## A search of crystals with the cubic perovskite structure for a given effective hole mass

The search covers 9 crystals with the cubic perovskite structure for an effective hole mass of 0.73 mₑ ± 0.04 mₑ. Each candidate is calculated separately with PBE in FLEUR MaX-R8.1. All structures had been relaxed with PBEsol before these calculations. Earlier calculations provide the following minimum direct gaps for the candidates.

```
candidate  minimum direct gap (eV)
TaAgO3                         2.3
SrTiO3                         2.2
CsGeCl3                        0.7
ScGaO3                         2.1
YAlO3                          3.5
PbTiO3                         1.6
CsCdCl3                        2.4
HfSnO3                         1.8
CsPbCl3                        2.0
```

Earlier results for crystals with the cubic perovskite structure show that those with a larger minimum direct gap mostly have a larger effective hole mass. This guides the choice of the next candidate.

TaAgO3 is calculated first and gives 1.64 mₑ. CsGeCl3 follows, chosen for its smaller minimum direct gap of 0.7 eV. Result: 0.07 mₑ. Linear estimate: minimum direct gap near 1.4 eV. The nearest remaining candidate, PbTiO3 at 1.6 eV, gives 0.42 mₑ. The value is too low. ScGaO3, whose minimum direct gap is larger at 2.1 eV, gives 0.71 mₑ. This is close enough to 0.73 mₑ. The crystal sought has been found after four runs.